### Density of TiO2 (rutile) as a function of share of Ti replaced by Hf

The question is this. At what share of Ti replaced by Hf does the density of TiO2 (rutile) reach 4.3 g/cm³, within 0.3 g/cm³? We answer it with PBEsol calculations in the unnamed plane-wave code. Bear in mind that the runs are limited to 0, 25, 50, 75 and 100 %.

The first run is at 75 %. It gives 8.2 g/cm³. The value is above the target. To find out which way to move, we add a run at 25 %. This gives 5.7 g/cm³.

That step went the right way but not far enough. We go further, to 0 %. This gives 4.3 g/cm³. The target is met, so the search finishes.

The table below lists every run described above, in the order in which they were made.

| share replaced (%) | density (g/cm³) |
|---|---|
| 75 | 8.2 |
| 25 | 5.7 |
| 0 | 4.3 |